## What share of Tl replaced by K gives TlBiS2 (R-3m) the density we want?

The question here is which share of Tl replaced by K brings the density of TlBiS2 (R-3m) to 4.6 g/cm³, within 0.1 g/cm³. We answer it with MACE-MPA-0 calculations in MACE. The possible settings are 0, 33.3, 66.7 and 100 %. Runs at other values are not an option.

At 33.3 %, the first calculation comes out at 6.3 g/cm³.

The value is above the target, and it is not yet clear which way the setting should change. At 100 % the result is 4.6 g/cm³.

This is close enough to the target of 4.6 g/cm³, and the search stops.